### Screening crystals that contain rhenium for a target mean nearest-neighbour distance

Problem: which of 12 crystals that contain rhenium has a mean nearest-neighbour distance of 2.512 Å, to within 0.005 Å? We calculate the mean nearest-neighbour distance with PBE+D3(BJ) in VASP, one candidate at a time.

As a guide we use the mean atomic mass, known for all candidates and listed below.

| candidate | mean atomic mass (u) |
|---|---|
| ReW3Se7S (P3m1) | 110.2 |
| Re2SeS3 (P-6m2) | 91.3 |
| Re3TeSe4S (Cm) | 114.9 |
| ReWMo2S8 (Pm) | 68.2 |
| TaReMo2S8 (Imm2) | 68.0 |
| ReW3Se3S5 (P3m1) | 94.6 |
| ZrReS4 (P-6m2) | 67.6 |
| Re4Te3S5 (Pm) | 107.3 |
| TaRe3Te2S6 (P-6m2) | 98.9 |
| ReMo3S8 (P-6m2) | 60.9 |
| Re2W2TeSe7 (P3m1) | 118.4 |
| NbReWMoS8 (Pmm2) | 67.9 |

Among crystals that contain rhenium, a higher mean atomic mass has so far mostly gone with a larger mean nearest-neighbour distance. This guides the choice of the next candidate.

The first calculation, for ReW3Se3S5, gives 2.447 Å. As the value falls short of the target, the next candidate is chosen with a higher mean atomic mass. This is Re2W2TeSe7 (118.4 u), which yields 2.544 Å. A straight line through the last two results puts the target at a mean atomic mass of about 110.5 u. Of the crystals left, ReW3Se7S comes nearest (110.2 u), and it gives 2.513 Å. The search ends here, since this is the crystal we wanted.